This page records a search for the thickness of a hydrogen-capped film with (110) faces that brings the electron affinity of GeSn (zinc blende) to 3.74 eV (tolerance 0.03 eV), using rev-vdW-DF2 as implemented in VASP. Structural relaxation was carried out beforehand with PBE, and the resulting structures were used without further change. Only the following settings can be computed: 4.4, 6.6, 8.8 and 11 Å.

At 8.8 Å, the initial calculation yields 4.20 eV. A second run at 6.6 Å is needed to find the direction, since the value so far is too high. It returns 4.05 eV. Continuing beyond the last setting to 4.4 Å gives 3.75 eV, as the previous step had not gone far enough. This result is close enough to the target, within the stated tolerance, and the search ends at this point.